### Searching among crystals of space group Pm-3m for a given volume per atom

Among 15 crystals of space group Pm-3m, which reaches a volume per atom of 21.1 Å³ to within 1.0 Å³? VASP 6.6.1 calculations with PBE, one candidate at a time, will tell. The table gives the known mean atomic mass of every candidate.

```
candidate  mean atomic mass (u)
Ca3Y3Au                   83.42
Zr3WSi                    97.12
Ge3AsN                    61.36
GeSnP6                    47.15
Mg3SnO                    41.52
ZrTi3N4                   36.36
Cs3Ge2S3                  80.02
Cr3RhB                    53.94
RhB4                      29.23
Ti3PdSi                   55.62
Mg3BiSb                   80.73
Ir4B                     155.94
Nb3C5                     42.35
LuSc3F                    65.77
Zr4Cl                     80.07
```

Guide for the choice: in earlier results for crystals of space group Pm-3m, the volume per atom was mostly larger where the mean atomic mass was higher. Starting with Zr3WSi, the volume per atom comes out at 25.1 Å³. The value exceeds the target, so the next candidate has a lower mean atomic mass. Mg3BiSb, at 80.73 u, gives 30.4 Å³. Mg3BiSb gives a result further from the target than its mean atomic mass would suggest. The mean atomic mass is not all that counts, and the search goes on. Since that is too high, GeSnP6, with a lower mean atomic mass of 47.15 u, is next. Result: 17.8 Å³. A straight line through the last two results gives a target mean atomic mass of about 55.94 u. Ti3PdSi, at 55.62 u, is the closest one left and yields 20.9 Å³. This crystal matches the target value 21.1 Å³, so the search stops after four runs.